At which biaxial strain in the (001) plane does the volume per atom of MnNi2Sb (Pm-3m) come to 14.309 Å³, within 0.010 Å³? This is determined here with MACE-MPA-0 calculations carried out in MACE. It should be kept in mind that the runs are restricted to the settings -3.6, -2.4, -1.2 and 0 %.

The initial run is made at 0 % and gives 14.564 Å³. Stretching a crystal usually gives it more volume, as is known from physics. With the current value too high, this fixes the side on which the next setting lies, and -1.2 % was therefore run. Its result was 14.482 Å³. By a linear estimate from the two most recent runs, the target lies at about -3.7 %. The calculation at the nearest available setting, -3.6 %, gives 14.309 Å³. The value now agrees with the target of 14.309 Å³ within the tolerance, and the search is complete after three runs.